You wanted to know at which biaxial strain in the (0001) plane TaNbAg2O6 (R3) has a minimum direct gap of 1.80 eV, to within 0.03 eV. I ran PBE in GPAW 26.7.0 at several settings to find out. These calculations start from structures that had already been relaxed with PBEsol. Only 0, +1.2, +2.4 and +3.6 % are available as settings for these runs.

The run at +3.6 % came first, with 2.00 eV. After the first result came back too high at an end of the range, the search could only go one way. +2.4 % was next in line and returned 1.98 eV. Right direction, not far enough. Going on to +1.2 % gave 1.89 eV. Going by a straight line through the last two points, about 0.0 % should hit the target. The nearest setting, 0 %, gave 1.75 eV. Neither of the adjacent settings 0 % and +1.2 % gets within the tolerance, although 1.80 eV lies between what they give. The best of them is 0 %, with 1.75 eV. By linear interpolation the target would be reached at about +0.4 %, which is not one of the available settings.